To find the biaxial strain in the (0001) plane giving CaSnPbCl6 (P312) an effective hole mass of 0.92 mₑ (tolerance 0.01 mₑ), a series of PBE calculations was carried out in CP2K 2026.2. Before these calculations, the structures had been relaxed using PBEsol. The settings open to calculation are limited to -2.4, -1.2, 0, +1.2 and +2.4 %.

At −1.2 %, the first calculation gives 0.90 mₑ.

This is too low, and a single run does not show which way to move, so a second run is made at −2.4 %. It gives 0.92 mₑ. That is close enough to the target of 0.92 mₑ, and the search stops after two runs.